We seek the pressure at which the lattice parameter a of Ge (diamond) comes to 5.588 Å, within 0.008 Å. Each run is a calculation with r2SCAN in VASP. Runs are possible at 0, 2, 4 and 8 GPa and at no other setting.

The search starts at 0 GPa, where the value is 5.680 Å.
At this stage the value is too high. Because pressure usually shortens the lattice parameters, the search moves to 4 GPa. The result is 5.589 Å.
With this result the target is met within the tolerance. In total the search took two runs.